We seek, among 15 crystals of space group C222_1, a crystal with a volume per atom of 21.94 Å³. A deviation of 0.90 Å³ is accepted. Each candidate is calculated separately with PBE, using VASP.

For every candidate, the mean atomic mass is already known. The table lists it.

| candidate | mean atomic mass (u) |
|---|---|
| SnO2 | 50 |
| AlGa2P3 | 43 |
| SnPb3C2 | 127 |
| Ga3AsP2 | 58 |
| SiPbO4 | 50 |
| AlGaBP3 | 33 |
| K4FeBi2 | 90 |
| MnAl4Sn | 47 |
| Cd2HgTe3 | 135 |
| GeO2 | 35 |
| TiSiO4 | 23 |
| BaSrFe4 | 75 |
| K4NiBi2 | 90 |
| Zn5Te2SeS2 | 73 |
| AlGa2In2N5 | 47 |

Earlier results for crystals of space group C222_1 show a pattern. Those with a higher mean atomic mass mostly have a larger volume per atom. This guides the choice of candidates.

The first candidate is MnAl4Sn. Its volume per atom comes out as 17.15 Å³. This is too low. The next candidate should have a higher mean atomic mass. We take Ga3AsP2, with a mean atomic mass of 58 u. It gives 21.75 Å³. With this result the target is met. The search ends here.